Which of these 13 crystals that contain molybdenum has an elastic constant C11 of 250.4 GPa, within 20.0 GPa? We calculate the elastic constant C11 one candidate at a time, using r2SCAN+rVV10 in the unnamed code.

Volume per atom for each candidate, known from earlier calculations:

```
candidate	structure	volume per atom (Å³)
WMoTe4	P-6m2	25.7
WMoS4	P-6m2	18.1
MoSe2	P6_3/mmc	20.7
MoTeS	R3m	21.4
Mo4Te3Se4S	P3m1	22.1
WMoO4	P-6m2	11.3
W3MoO8	P-6m2	11.3
MoTeSe	P6_3mc	23.0
AlOs2Mo	Heusler	14.2
WMoTe2S2	P-6m2	21.5
Mo3Te5Se	R3	25.3
WMoSe4	P-6m2	20.7
WMo3S8	P-6m2	18.1
```

Guide for the choice: among crystals that contain molybdenum, a larger volume per atom has mostly come with a lower elastic constant C11 in earlier results.

Run 1 is WMoSe4. The elastic constant C11 comes out at 194.2 GPa.

The result is below target. We move to a smaller volume per atom and pick WMoS4 (18.1 Å³). Result: 244.2 GPa.

This is the crystal that was looked for. The search ends after two runs.